We look for an ionisation energy of 5.6 eV, to within 0.1 eV, among 15 films with (001) faces, calculating the candidates one by one with PBE in the unnamed code.

The table below gives the mean nearest-neighbour distance for each candidate, as obtained in earlier calculations.

\begin{tabular}{lrrr}
\hline
candidate & crystal structure & film & mean nearest-neighbour distance (Å) \\
\hline
SrMoO4(001) & I4\_1/a & 12.2 Å & 1.9153 \\
WPbO4(001) & I4\_1/a & 9.2 Å & 1.9294 \\
Sr2Ca3Br10(001) & – & 11 Å, Sr at the surface & 2.9167 \\
MgO(001) & rock salt & 17.0 Å & 2.1214 \\
SiO2(001) & – & 8 Å, Si at the surface & 1.7034 \\
HfTiO4(001) & P2/c & 10.3 Å & 1.9472 \\
MgGeO3(001) & C2/m & 22.9 Å & 1.8148 \\
K2Au2GeSe4(001) & Fddd & 11.8 Å & 2.6574 \\
MoPbO4(001) & I4\_1/a & 12.3 Å & 1.9075 \\
CdAs(001) & Pbca & 4.1 Å & 2.5621 \\
SiGeO4(001) & P2\_1 & 14.3 Å & 1.6536 \\
SiGeN2O(001) & P2\_1 & 9.7 Å & 1.7092 \\
SnF2(001) & P4\_12\_12 & 10.7 Å & 2.1030 \\
FeSiO3(001) & C2/c & 9.9 Å & 1.7005 \\
TaInO4(001) & P2/c & 5.2 Å & 1.9161 \\
\hline
\end{tabular}

Within films with (001) faces, earlier results show the mean nearest-neighbour distances and ionisation energies mostly moving in opposite directions, with a larger mean nearest-neighbour distance usually meaning a lower ionisation energy. This is what guides our choice.

The first candidate is MgO(001), and its ionisation energy comes out as 5.2 eV.

To bring the result up, we choose HfTiO4(001), whose mean nearest-neighbour distance is smaller at 1.9472 Å. The calculation gives 6.1 eV.

A linear estimate from the last two results places the target near a mean nearest-neighbour distance of 2.0440 Å. The closest remaining candidate is SnF2(001), at 2.1030 Å, which gives 5.6 eV.

The value agrees with the target within the tolerance, and the search is complete after three runs.